Screening crystals of three elements for a target value of the density

Using MACE-MPA-0 in MACE, the density is calculated for one candidate after another, in order to find which of 10 crystals of three elements reaches 7.3 g/cm³ within 0.4 g/cm³. The candidates are listed below together with their known mean atomic mass.

| candidate | structure | mean atomic mass (u) |
|---|---|---|
| EuRu4P12 | Im-3 | 55 |
| AlGaS3 | Cm | 39 |
| Ta3WC4 | Cmmm | 97 |
| NbWMo2 | P2/m | 117 |
| ZrSiO4 | P-3m1 | 31 |
| Sc3InO6 | R3 | 35 |
| Al5Ni2Ru3 | P2/m | 56 |
| Sc2ZnO4 | spinel | 31 |
| NbCrO4 | Cmmm | 35 |
| Pt7IrSi8 | Pm | 111 |

The choice is guided by earlier results for crystals of three elements: where the mean atomic mass is higher, the density is mostly higher as well. Starting with Sc2ZnO4, the calculated density is 4.2 g/cm³. The value is too low. Taking Al5Ni2Ru3 next, whose mean atomic mass is 56 u and thus higher, gives 7.1 g/cm³. This lies within the tolerance, and the crystal is accordingly the one sought.